Finding the strain along [001] under uniaxial stress at which TaAlO4 (Cmc2_1) reaches a target minimum direct gap

The question addressed is which strain along [001] under uniaxial stress gives TaAlO4 (Cmc2_1) a minimum direct gap of 3.58 eV to within 0.03 eV. The answer comes from a series of PBE calculations in VASP. No runs can be made between the listed settings, which are -3, -1.5, 0, +1.5 and +3 %.

Starting at -3 %, the workflow obtains 3.11 eV. With the starting setting at the edge of what is available and its result below the target, the search can only proceed in one direction. It moves to 0 %, where the calculation returns 3.43 eV. A straight line through the last two runs reaches the target at about +1.4 %. The nearest available setting is +1.5 %, which gives 3.56 eV. With this, the target of 3.58 eV is met within the tolerance, and no further runs are needed.

The table below lists every run described above, in the order in which it was made.

```
strain (%)  minimum direct gap (eV)
-3                             3.11
0                              3.43
1.5                            3.56
```